Which of the crystals of space group R-3m has the wanted maximum zone-centre phonon frequency without LO shift

We search 14 crystals of space group R-3m for a maximum zone-centre phonon frequency without LO shift of 114.86 cm⁻¹, with a tolerance of 20.00 cm⁻¹. Candidates are calculated one by one using PET-OMat-S in UPET.

The following table gives the mean nearest-neighbour distance of the candidates, taken from earlier calculations.

```
candidate  mean nearest-neighbour distance (Å)
HfVSi2                                  2.5389
MnNiTe2                                 2.7261
K4PbP2                                  3.0896
Al2Co2Ag                                2.5347
Zn2TeSe                                 2.7540
Fe4Rh                                   2.4701
Ti4NbN5                                 2.1336
Rh4SiAs                                 2.4408
Co2Ni2Ag                                2.4712
GaAuTe2                                 2.9176
CoAgW4                                  2.4592
Y6ScInN8                                2.4057
Ta3W2C5                                 2.2047
Hf2VMn4W                                2.6171
```

Among crystals of space group R-3m, a larger mean nearest-neighbour distance has mostly gone with a lower maximum zone-centre phonon frequency without LO shift in earlier results. The search uses this to choose candidates. First we calculate Co2Ni2Ag: the maximum zone-centre phonon frequency without LO shift is 280.89 cm⁻¹. The value is too high. MnNiTe2, with a larger mean nearest-neighbour distance of 2.7261 Å, comes next and gives 159.82 cm⁻¹. The last two results, joined by a straight line, point to a mean nearest-neighbour distance near 2.8208 Å. Running Zn2TeSe, whose mean nearest-neighbour distance of 2.7540 Å is the nearest among those left, gives 156.67 cm⁻¹. We need a lower value and therefore a larger mean nearest-neighbour distance. The next candidate, GaAuTe2 (2.9176 Å), yields 122.00 cm⁻¹. With this result the target of 114.86 cm⁻¹ is met, and the search among the crystals is complete.